### Screening films with (110) faces by electron affinity

Which of 14 films with (110) faces has an electron affinity of 1.96 eV, within 0.20 eV? We calculate the electron affinity with PBEsol in VASP, one candidate after another. The crystal structures come from an earlier relaxation with PBE. Earlier calculations give the band gap of each candidate, as the following table lists.

| candidate | crystal structure | film | band gap (eV) |
|---|---|---|---|
| InBi(110) | zinc blende | 9.7 Å | 0.164 |
| CsAu(110) | CsCl type | 6.2 Å | 1.769 |
| Li5I3Br2(110) | – | 11 Å, Br at the surface | 3.266 |
| InSb(110) | – | 9 Å, Sb at the surface | 0.695 |
| Cd2As2O7(110) | C2/m | 5.6 Å | 1.860 |
| C(110) | diamond | 5.1 Å, H-capped | 2.381 |
| GaCuSe2(110) | I-42d | 8.0 Å | 0.972 |
| CsCl(110) | rock salt | 7.5 Å | 3.889 |
| Li3Sb(110) | Fm-3m | 9.3 Å | 0.899 |
| ZnBeO2(110) | I-42d | 9.1 Å | 2.599 |
| SiGe(110) | zinc blende | 6.0 Å, H-capped | 1.452 |
| SnSiO4(110) | I4_1/amd | 7.0 Å | 1.640 |
| Li5H2I3(110) | – | 11 Å, H at the surface | 2.782 |
| CsTlBrCl(110) | P4mm | 6.9 Å | 3.591 |

Earlier results for films with (110) faces show that those with a larger band gap mostly have a smaller electron affinity. This guides the choice of candidates.

We begin with Li5H2I3(110), which gives 1.34 eV.

The value falls short of the target, so we move to C(110), whose band gap of 2.381 eV is smaller. It gives 1.11 eV.

The result for C(110) moves away from the target, against the rule of thumb, so the band gap does not decide the matter on its own. Since the result is too low, the next candidate has a smaller band gap. We choose CsAu(110) (1.769 eV) and obtain 2.10 eV.

The value lies within the tolerance, so this is the crystal in question and no further candidates need checking.